## Finding the pressure that gives MgTi2O5 (Cmcm) the wanted lattice parameter b

Using PBEsol in VASP, we look for the pressure at which the lattice parameter b of MgTi2O5 (Cmcm) equals 9.55 Å to within 0.01 Å. Keep in mind that calculations are available only at 0, 3, 6 and 9 GPa, so the answer has to be one of these settings.

The calculation at 0 GPa comes out at 9.72 Å.

So far the result is too high. Recall that pressure usually shortens the lattice parameters. Following that, we try 6 GPa next and obtain 9.61 Å.

From the last two runs, a linear estimate gives roughly 9.3 GPa. The closest available choice is 9 GPa, where we find 9.55 Å.

That is close enough to the target of 9.55 Å, and the search ends after three runs.